The task is to find a crystal with an effective hole mass of 0.687 mₑ among 10 crystals that contain strontium. A result within 0.090 mₑ counts. We run r2SCAN in VASP, one candidate at a time. The structures used here were not relaxed with the same method. They had been relaxed with PBEsol first.

Before we start, here is the band gap of each candidate, taken from earlier calculations.

```
candidate       structure  band gap (eV)
SrPbO2               Pma2          1.550
BaSrTe2O6              Pm          2.370
Ba2Sr2Mg2P3Cl3         Cm          0.310
SrMoO4             I4_1/a          4.100
SrCaSb4O12          P-31m          3.508
Sr2SeSO2              R3m          0.888
SrTi2SnO6          P4/mmm          1.224
SrHf2PbSe6           Amm2          0.827
BaSrHf2O6            Cmmm          4.205
BaSrO4             Pmn2_1          2.895
```

Among crystals that contain strontium, a larger band gap mostly goes with a larger effective hole mass. This guides our choice.

The first candidate is Sr2SeSO2. Its effective hole mass comes out at 0.972 mₑ. Since the value exceeds the target, the next candidate should have a smaller band gap. This is Ba2Sr2Mg2P3Cl3, at 0.310 eV, which yields 0.748 mₑ. We have found the crystal we were looking for. The search is over.